## Setting the biaxial strain in the (0001) plane to reach a wanted minimum direct gap for GaIn3Se2S2 (P3m1)

Let us find the biaxial strain in the (0001) plane at which GaIn3Se2S2 (P3m1) reaches a minimum direct gap of 0.911 eV, to within 0.040 eV. We try settings one at a time, calculating each with GPAW 26.7.0 at the PBE+D3(BJ) level. For this exercise, a calculation can be done at -3, -1.5, 0 and +1.5 %, but not in between or beyond these values.

Our first try is at 0 %, and it comes out at 0.611 eV. The result falls short, and we do not yet know which way to move. Trying +1.5 % gives 0.333 eV. A linear estimate from the last two runs puts the target at roughly −1.6 %. The nearest setting we can use is −1.5 %, which gives 0.892 eV. This meets the target of 0.911 eV within the tolerance, which took three runs in all.